Finding the pressure for a set lattice parameter a in NaHf2BiO6 (P4/mmm)

The search varies the pressure until the lattice parameter a of NaHf2BiO6 (P4/mmm) matches 3.99 Å within 0.01 Å, using PBEsol in GPAW. Only the settings 0, 5, 10 and 20 GPa are available for this search.

The search begins at 0 GPa, which yields 4.07 Å. The value so far is too high. Since pressure usually shortens the lattice parameters, the search moves to 10 GPa, which gives 3.99 Å. This result is close enough to 3.99 Å, and the search ends after two runs.